### Finding the share of In replaced by Al that gives InN (zinc blende) a target Debye temperature

For InN (zinc blende), the share of In replaced by Al is varied until the Debye temperature reaches 374 K within 30 K. Each run is a PET-OMat-S calculation in UPET. No values are stored for settings other than 0, 25, 50, 75 and 100 %.

First, at 25 %: 460 K.

The value is above the target. With only one run, the direction is not yet known, so 0 % is tried next and gives 380 K.

With the target of 374 K met within the tolerance, the search ends.